Screening crystals that contain sulfur by formation energy

We are looking among 11 crystals that contain sulfur for one with a formation energy of −0.682 eV/atom, give or take 0.070 eV/atom. Candidates are calculated one by one with OFR2 in VASP. Here is the mean nearest-neighbour distance of each candidate, taken from earlier calculations:

```
candidate   structure  mean nearest-neighbour distance (Å)
Ba3CaRu2S9      P-3m1                                 2.55
AlGaAg2S4         I-4                                 2.33
AlGaAu2S4         I-4                                 2.32
Mg5Se4S          Immm                                 2.66
Cd6SeS5          P3m1                                 2.54
Zn6SeS5          P3m1                                 2.33
HgS         rock salt                                 2.74
Sr2CaS3         P-3m1                                 2.92
Ba5Se4S          Immm                                 3.24
Bi4TeSO4         Cmmm                                 2.52
Na2AlGaS4         I-4                                 2.38
```

For crystals that contain sulfur, earlier results point to a trend: as the mean nearest-neighbour distance goes up, the formation energy mostly goes down. So a larger mean nearest-neighbour distance suggests a lower formation energy, and we pick accordingly.

The first candidate is Ba5Se4S, and its formation energy comes out at −2.234 eV/atom. We fell short, so the next pick has a smaller mean nearest-neighbour distance. That is Cd6SeS5, with 2.54 Å, giving −0.719 eV/atom. The search is done, since this crystal is the match. Total: two runs.